# Pressure as a handle on the lattice parameter a of AlFePtRh (Pmmm)

The task is to find the pressure that brings the lattice parameter a of AlFePtRh (Pmmm) to 3.3617 Å, within 0.0010 Å, using PBEsol in VASP 6.6.1. Our options for the calculation are 0, 1.5, 3 and 4.5 GPa. Any answer has to be one of these.

Our first run is at 0 GPa, and it returns 3.3853 Å. With the value too high, and given that pressure usually shortens the lattice parameters, the next setting to try is 1.5 GPa. It gives 3.3766 Å.

If the change were linear, the target would be at about 4.1 GPa. Nearest to that is 4.5 GPa, and the run there gives 3.3613 Å. Close enough to 3.3617 Å, and the search ends after three runs.